### Pressure needed for a given volume per atom in Zr3TiO8 (Amm2)

Runs with r2SCAN in VASP are used to find the pressure at which Zr3TiO8 (Amm2) reaches a volume per atom of 10.55 Å³. A deviation of up to 0.03 Å³ is accepted. The settings available for runs are 0, 4, 8 and 12 GPa, and no others.

A run at 0 GPa comes first. It gives 10.99 Å³. The value so far is too high. We know that pressure lowers the volume per atom. This points to 4 GPa as the next setting. It gives 10.75 Å³.

Drawing a straight line through the last two results gives about 7.3 GPa. The nearest setting we can use is 8 GPa. There the value is 10.55 Å³. The tolerance is met, so the search ends. It took three runs in total.